This section identifies which of 10 crystals that contain cadmium reaches a longitudinal speed of sound of 4.203 km/s to within 0.060 km/s. Each candidate is calculated in turn with PBEsol in the unnamed plane-wave code. Earlier calculations give the volume per atom for every candidate, as listed in the following table.

\begin{tabular}{lrr}
\hline
candidate & structure & volume per atom (Å³) \\
\hline
Na6CdI8 & Fm-3m & 34.5 \\
ZnCdSeS & Pmm2 & 23.4 \\
Cd6Se5S & P3m1 & 27.5 \\
ZnCdSn2O4 & P4/mmm & 13.8 \\
MgZn2CdO4 & Amm2 & 13.4 \\
CdAg2PbTeS3 & Cm & 26.5 \\
Cd2Ge2AsP3 & C2 & 22.8 \\
Zn3CdAs8 & C222 & 21.7 \\
Cd6Te3Se2S & P31m & 30.4 \\
Zn2Cd4TeS5 & C2 & 24.1 \\
\hline
\end{tabular}

Earlier results for crystals that contain cadmium show that those with a larger volume per atom mostly have a lower longitudinal speed of sound. This guides the choice of candidates.

We start with Cd2Ge2AsP3, which gives 4.877 km/s. Being above the target, the result calls for a larger volume per atom. The next candidate, Cd6Se5S at 27.5 Å³, gives 3.645 km/s. Drawing a straight line through the last two points gives a volume per atom of about 25.4 Å³ for the target. CdAg2PbTeS3, with 26.5 Å³, is the nearest of those left and gives 3.399 km/s. With CdAg2PbTeS3, the result departs further from the target, contrary to expectation. Factors other than the volume per atom therefore matter, and we continue. To raise the result, we select ZnCdSeS, with a smaller volume per atom of 23.4 Å³. Its value is 4.262 km/s. The search is thus complete after four runs, with this crystal as the result.